The question addressed here is at which biaxial strain in the (001) plane the density of Mn5C2 (C2/c) comes to 8.17 g/cm³ within 0.03 g/cm³. Calculations with MACE-MPA-0 in MACE 0.3.16 provide the answer. Runs can be carried out at -3, -1.5, 0, +1.5 and +3 %, and at no other setting.

The search begins at 0 %, where the result is 7.87 g/cm³. Physical reasoning fixes the next step. The present value is too low, and stretching a crystal usually lowers its density, so the search continues with -3 %, giving 8.15 g/cm³. This value lies within the tolerance of the target, so the search stops here.